At what biaxial strain in the (0001) plane is the density of Bi2TeI (R-3m) equal to 7.50 g/cm³, within 0.01 g/cm³? We answer with PBE+D3(BJ) runs in CP2K 2026.2. We may compute the crystal at -1.5, -0.75, 0, +0.75 and +1.5 % and at no other setting.

A first run at 0 % yields 7.55 g/cm³. Because stretching a crystal usually lowers its density, a result that is too high calls for +0.75 % next. It gives 7.50 g/cm³. The result meets the target 7.50 g/cm³ within the tolerance, so no further run is needed.